At which pressure does NaCoO2 (R-3m) attain a lattice parameter c of 15.36 Å, within 0.02 Å? The question was addressed by a series of PBE calculations in SIESTA 5.4.2. The runs are restricted to the settings 0, 2.5, 5, 7.5 and 10 GPa.

Starting at 10 GPa gave 15.16 Å.

It is known that pressure usually shortens the lattice parameters. Because the current value is too low, 5 GPa was chosen next, and it yielded 15.36 Å.

The target of 15.36 Å is thereby met within the tolerance, and the search was stopped.